# The biaxial strain in the (010) plane at which TiVN2 (Pmm2) attains a chosen density

Here the question is at which biaxial strain in the (010) plane the density of TiVN2 (Pmm2) comes to 5.689 g/cm³ (within 0.010 g/cm³). Calculations with PET-MAD-S 1.6 in UPET provide the answer. Runs are available at -1, 0, +1 and +2 % and at no other settings.

Beginning at 0 %, we find 5.783 g/cm³. The value so far is too high. Since stretching a crystal usually lowers its density, the next run moved to +2 %, which gave 5.601 g/cm³. The linear estimate based on the last two runs is about +1.0 %. Running at +1 %, the nearest setting on offer, gives 5.691 g/cm³. This meets the target of 5.689 g/cm³ within the tolerance, which concludes the search.